### Search among crystals that contain selenium for a target mean nearest-neighbour distance

The task is to find which of 14 crystals that contain selenium has a mean nearest-neighbour distance of 2.660 Å, within 0.010 Å. The mean nearest-neighbour distance is calculated for one candidate at a time, with MACE-MPA-0+D3(BJ) in MACE.

The table below lists the known mean atomic mass of each candidate.

| candidate | structure | mean atomic mass (u) |
|---|---|---|
| ZrHfSe2S2 | Cm | 82.0 |
| InSe | P-6m2 | 96.9 |
| In8Te3Se3S2 | P3m1 | 100.1 |
| Bi4TeSe4O | Cm | 129.5 |
| W3MoTe2Se2S4 | Pm | 99.1 |
| ScBiTeSe2 | R3m | 107.9 |
| Cd3Hg2SeS4 | R3m | 94.6 |
| BeSe | P-3m1 | 44.0 |
| In2Tl2CdAs4Se | R3m | 112.9 |
| Zn2CdHgSe2S2 | Pm | 83.2 |
| NaAl2AgSe4 | I-4 | 62.6 |
| ZrHfSe4 | P-4m2 | 97.6 |
| W2SeS3 | P3m1 | 90.5 |
| GaIn2Se2S | Cm | 81.6 |

For crystals that contain selenium, earlier results link mean atomic mass and mean nearest-neighbour distance. A higher value of one mostly comes with a higher value of the other. The choice of candidates follows this.

The search starts with W2SeS3. The result is 2.429 Å. The target is higher than this. A higher mean atomic mass is needed. Bi4TeSe4O, with 129.5 u, yields 2.739 Å. A straight line through the last two results puts the target at a mean atomic mass of about 119.6 u. Among the remaining candidates, In2Tl2CdAs4Se comes nearest, at 112.9 u. It gives 2.657 Å. The result matches the target of 2.660 Å within the tolerance. The search ends with this crystal.